The search seeks, among 15 crystals that contain silicon, one with a Young's modulus of 263 GPa to within 10 GPa, calculating each candidate in turn with PBE in the unnamed code.

Earlier calculations provide the volume per atom for every candidate, as shown below.

```
candidate	structure	volume per atom (Å³)
ZrPtSi	Pnma	16.6
Si7Sn	P-43m	22.1
HfSi2	P6_422	16.2
TiSi2SnO8	Cmmm	9.8
Si4Ge3Sn	Fmm2	23.3
TiPtSi	half-Heusler	17.1
Si3C	P-4m2	14.9
Mg4SiSn3P8	P3m1	24.7
TiSiO4	F-43m	20.9
Hf2Si2PCl	P4mm	17.2
WSiGe	I4mm	14.5
Si10SnC	Cm	19.5
Si2GeN4	P2_1/m	11.3
ZrTiSi2Ge2	F222	16.4
HfSiGeSnO8	Cmm2	10.8
```

Earlier results for crystals that contain silicon show that those with a larger volume per atom mostly have a lower Young's modulus, which guides the choice of candidates. Calculation begins with TiSiO4, whose Young's modulus is 73 GPa. Since the value is too low, Si2GeN4 follows, with its smaller volume per atom of 11.3 Å³. The result is 267 GPa. This meets the target of 263 GPa within the tolerance, so the crystal is the one looked for.